At which strain along [100] under uniaxial stress does the band gap of YAl2Ga4InN8 (Pm) come to 2.651 eV, within 0.007 eV? To answer this, GLLB-SC calculations are run in GPAW at several settings. The crystal structures used here were relaxed beforehand with PBEsol. Calculations are possible at -2.4, -1.2, 0, +1.2 and +2.4 %. Settings in between these values are not covered.

The first run, at 0 %, gives 2.692 eV.

That is higher than needed. To find out which way to go, a second run is made at +2.4 %, with the result 2.612 eV.

From the last two runs, a linear estimate puts the target at about +1.2 %. The run is made at +1.2 %, the nearest available setting, and gives 2.656 eV.

This result is within the tolerance, so the search ends here.